### Selecting from crystals that contain nitrogen by effective hole mass

Here we search 12 crystals that contain nitrogen for an effective hole mass of 0.52 mₑ within 0.03 mₑ. We run LDA calculations in CP2K 2026.2, one candidate after the other. Before these calculations, the structures had been relaxed with PBEsol, which is not the method used for the values here. The following table gives the band gap for each candidate, as obtained in earlier calculations.

\begin{tabular}{lr}
\hline
candidate & band gap (eV) \\
\hline
ScAlGaN3 (I4mm) & 0.68 \\
ScAl4InN6 (Cm) & 2.53 \\
Mg2SiGeN4 (Pc) & 3.48 \\
Al5GaN6 (P3m1) & 3.52 \\
ScAl2GaN4 (P3m1) & 2.78 \\
Ga3AlN4 (P3m1) & 2.33 \\
Sc5GaInN7 (Cm) & 0.67 \\
Sc2AlGaInN5 (C2/m) & 0.86 \\
BN (wurtzite) & 5.07 \\
Y5InN6 (C2/m) & 0.50 \\
Sc2GaN3 (C2/m) & 0.61 \\
GaAlN2 (Pmc2\_1) & 3.05 \\
\hline
\end{tabular}

Earlier results for crystals that contain nitrogen show that those with a larger band gap mostly have a larger effective hole mass. We use this to guide the choice.

We start with ScAl2GaN4. Its effective hole mass is 0.77 mₑ. Since we are above the target, we move to a smaller band gap. The candidate is Ga3AlN4 (2.33 eV), and it gives 0.53 mₑ. This crystal is the one we were looking for, since its result lies within the tolerance of the target.